The goal is a density of 5.36 g/cm³ for TiSiGe (C2/m), with a tolerance of 0.01 g/cm³. We vary the biaxial strain in the (001) plane and calculate each case with PBEsol in GPAW. The available settings are limited to -1.2, 0, +1.2 and +2.4 %. Other settings cannot be computed.

The search begins at 0 %, and this run gives 5.54 g/cm³.

Here the result is too high. Since stretching a crystal usually lowers its density, we can tell where to look rather than guess. The next run uses +2.4 %, and it yields 5.36 g/cm³. The result lies within the tolerance, so no further runs are needed.